**Search over biaxial strain in the (11-20) plane for a target volume per atom of In5Sb3P2 (R3m)**

The question addressed is at which biaxial strain in the (11-20) plane the volume per atom of In5Sb3P2 (R3m) reaches 30.488 Å³, within 0.040 Å³. This is answered by PBEsol calculations in VASP. Calculations can be carried out only at the following settings: -2.25, -1.5, -0.75 and 0 %.

A first run was made at 0 %, giving 30.794 Å³.

Because stretching a crystal usually gives it more volume, a value that is too high indicates on which side the next setting should lie. The run is therefore made with -0.75 %. It gives 30.512 Å³.

The result lies within the tolerance of the target, and no further runs are made. In total, two runs were required.